# Tuning the volume per atom of GaIn3N4 (Pm) by biaxial strain in the (001) plane

Runs with PBE in ABINIT are used to find the biaxial strain in the (001) plane at which GaIn3N4 (Pm) reaches a volume per atom of 14.77 Å³. A deviation of up to 0.04 Å³ is accepted. The runs are limited to -2, -1, 0, +1 and +2 %.

We start at +2 %. The result is 15.33 Å³. The value so far is too high. We know that stretching a crystal usually gives it more volume. This points to +1 % as the next setting. It gives 15.15 Å³. A straight line through the last two runs reaches the target at about -1.1 %. The nearest available setting is -1 %. It gives 14.79 Å³. This falls within the tolerance of the target value, 14.77 Å³. The search ends after three runs.